The aim here is to find the pressure at which CaSe (rock salt) attains a mean nearest-neighbour distance of 2.9618 Å, to within 0.0050 Å. The mean nearest-neighbour distance is computed with MACE-MPA-0 in MACE. No settings other than 0, 1.5, 3 and 6 GPa were considered in the runs.

Starting at 0 GPa, the result is 2.9871 Å.

The current value is too high, and the physics offers a clear guide here: pressure usually brings the atoms closer together. Following this, the search turns to 1.5 GPa, where the value is 2.9592 Å. That result is close enough to the target, so no further runs are needed. In total the search took two runs.